The target is a density of 7.05 g/cm³ for SiPbAs2 (R3m), to within 0.08 g/cm³. Runs with PET-MAD-S 1.6+D3(BJ) in UPET 0.3.1 at different values of the pressure are used to locate it. The available settings for this search are 0, 1.5, 3, 4.5 and 6 GPa, so the answer has to be taken from these alone.

The initial setting is 0 GPa, and it gives 5.49 g/cm³. With the value too low, the choice of the next setting follows from the fact that pressure raises the density. Accordingly, 1.5 GPa is tried next, and it yields 5.82 g/cm³. Based on a linear estimate through the last two runs, the target should lie at about 7.1 GPa. At 6 GPa, the nearest available setting, the result is 7.04 g/cm³. The search is therefore complete after three runs.